This section determines the strain along [100] under uniaxial stress for which ZrTiO4 (Pmn2_1) attains a minimum direct gap of 3.23 eV, to within 0.01 eV, using PBE calculations in VASP. The calculations are possible at the settings 0, +1, +2 and +3 % and at no others.

Starting at 0 %, the calculation returns 3.33 eV. The search began at one of the two extreme settings, and the value obtained there was too high. This leaves only the settings on a single side as options, and +1 % was run next. It gave 3.30 eV.

A straight line through the last two results reaches the target at about +3.3 %. The nearest available setting is +3 %, which gives 3.24 eV. This result lies close enough to the target, so no further runs are needed.